# Searching crystals that contain thallium for a chosen band gap

We look for a crystal among 14 crystals that contain thallium whose band gap is 0.53 eV, within 0.10 eV. The band gap is calculated with G0W0@PBEsol, using VASP, for one candidate after the other. Note the two steps: the structures were relaxed with PBEsol, and the properties were calculated afterwards with a different method.

The table below lists the mean atomic mass of each candidate, which is already known.

| candidate | mean atomic mass (u) |
|---|---|
| AlTlSe2 (I4/mcm) | 97.3 |
| TlCl (rock salt) | 119.9 |
| TlBiS2 (R-3m) | 119.4 |
| ScTlS2 (P6_3/mmc) | 78.4 |
| NaTlGeF6 (F-43m) | 46.0 |
| Tl3AsSe3 (R3m) | 132.1 |
| Tl3AsSe2S (Cm) | 125.4 |
| Tl3SbTe3 (R3m) | 159.7 |
| Ti2AlTlS6 (Pmm2) | 51.9 |
| InTlSe2 (I4/mcm) | 119.3 |
| AlInTl2Se4 (I-42m) | 108.3 |
| GaTlTeSe (Fmmm) | 120.2 |
| Tl3SbS3 (R3m) | 118.7 |
| Tl2Ge2I3Br3 (Cm) | 117.4 |

In earlier results for crystals that contain thallium, the mean atomic mass and the band gap mostly move in opposite directions, so a higher mean atomic mass points to a smaller band gap. This guides the choice.

We begin with Ti2AlTlS6. Its band gap comes out as 2.15 eV.

That is too high. Moving to a higher mean atomic mass, we take ScTlS2, whose mean atomic mass is 78.4 u. Its result is 1.38 eV.

Drawing a straight line through the previous two points, the target should be near a mean atomic mass of 107.7 u. The nearest remaining candidate is AlInTl2Se4, at 108.3 u, which gives 1.15 eV.

Too high. The next choice is Tl3SbS3, with a higher mean atomic mass of 118.7 u, and it yields 1.68 eV.

Against the rule of thumb, Tl3SbS3 took us further from the target. The mean atomic mass is clearly not the only factor, so the search continues. Since the result is above the target, we look for a higher mean atomic mass. Tl3AsSe3, at 132.1 u, gives 0.70 eV.

The value lies above the target. We therefore choose a crystal with a higher mean atomic mass, namely Tl3SbTe3 (159.7 u), which gives 0.51 eV.

The search ends here, as this crystal matches what we were looking for.